The task is to find, among 9 films that contain oxygen, one with an electron affinity of 0.84 eV, within 0.10 eV. Candidates are calculated one by one with AM05 in SIESTA 5.4.2. Structure relaxation was done separately, with r2SCAN.

Below are the candidates with their band gap, taken from earlier calculations.

| candidate | crystal structure | film | band gap (eV) |
|---|---|---|---|
| Ba2YNbO6(110) | Fm-3m | 11.9 Å | 2.9 |
| TiGeO4(001) | P2_1/c | 7.4 Å | 1.8 |
| Ta2O5(010) | Pmmn | 19.5 Å | 0.9 |
| ZrTiO4(010) | P2_1/m | 7.7 Å | 3.7 |
| LaLuO3(11-20) | P3m1 | 3.7 Å | 3.3 |
| GeSnO4(100) | I-4m2 | 7.8 Å | 1.5 |
| Zn3SO2(110) | Cmc2_1 | 5.1 Å | 2.3 |
| SiGeO4(001) | P2_1/c | 9.4 Å | 2.6 |
| SiO2(001) | C2/c | 13.7 Å | 2.0 |

We rely on a trend seen in films that contain oxygen. There, the electron affinity is mostly smaller when the band gap is larger. The trend applies only to films that contain oxygen.

SiGeO4(001) is calculated first and gives 4.32 eV.

Above target. We move to a larger band gap and calculate LaLuO3(11-20), at 3.3 eV. This gives 0.90 eV.

LaLuO3(11-20) meets the target with 0.90 eV. That took two runs.